We look for an ionisation energy of 7.323 eV, within 0.100 eV, among 8 films with (100) faces. Each candidate is calculated in turn with PBEsol in GPAW 26.7.0 with local orbitals. All structures used here come from an earlier relaxation with r2SCAN. From previous calculations, the band gaps of the candidates are:

| candidate | crystal structure | film | band gap (eV) |
|---|---|---|---|
| SiGe(100) | Ama2 | 3.9 Å, H-capped | 2.138 |
| ScTaO4(100) | I-4m2 | 3.9 Å | 4.016 |
| ZrHfS4(100) | I-4m2 | 10.1 Å | 0.801 |
| Cd2SeS(100) | Pmn2_1 | 4.2 Å | 2.185 |
| SiO2(100) | I4_1/amd | 3.5 Å | 5.223 |
| Sc2GeTe4(100) | I-4m2 | 8.7 Å | 0.637 |
| Cd3SeS2(100) | Imm2 | 8.4 Å | 1.568 |
| In3As2P(100) | I-4m2 | 8.5 Å | 0.996 |

For films with (100) faces, earlier results suggest that band gap and ionisation energy rise together: a larger band gap usually means a higher ionisation energy. This is how the candidates are chosen.

For SiO2(100), the first candidate, the result is 7.860 eV. Above the target. Next is ScTaO4(100), with a band gap of 4.016 eV, which is smaller. The calculation gives 7.364 eV. So this crystal meets the target 7.323 eV, and no further candidates need to be checked.